Target: a band gap of 1.241 eV ± 0.004 eV for Al4C3 (R-3m). Setting varied: strain along [0001] under uniaxial stress. Method: PBEsol in FLEUR. Runs are available only at 0, +1, +2 and +3 %.

A first calculation at 0 % yields 1.255 eV. A run at one limit of the range gave a value that is too high. The search can only move inward from there. Next comes +2 %, with a result of 1.214 eV. The last two results, joined by a straight line, point to about +0.7 %. We run the nearest available setting, +1 %, and obtain 1.241 eV. This meets the target of 1.241 eV within the allowed deviation. No further runs are needed.

The complete set of runs, in the order they were made, appears in the table below.

| strain (%) | band gap (eV) |
|---|---|
| 0 | 1.255 |
| 2 | 1.214 |
| 1 | 1.241 |